Finding the biaxial strain in the (001) plane that gives GaAl3N4 (Cm) the in-plane stress we want

We want the biaxial strain in the (001) plane at which the in-plane stress of GaAl3N4 (Cm) reaches 1.95 GPa, within 0.40 GPa, and we find it with PET-MAD-S 1.6 calculations in UPET. Here the calculations cover -1, -0.5, +0.5 and +1 % and no other settings.

At +1 %, our first calculation gives 3.86 GPa. Right now we are too high. Here the physics helps: more stretching needs more tensile stress. That points us to −0.5 %, which gives −1.86 GPa.

Fitting a straight line to the last two results, we land at roughly +0.50 %. The closest setting is +0.5 %, and there we get 2.02 GPa. That is within the tolerance, so we stop here after three runs.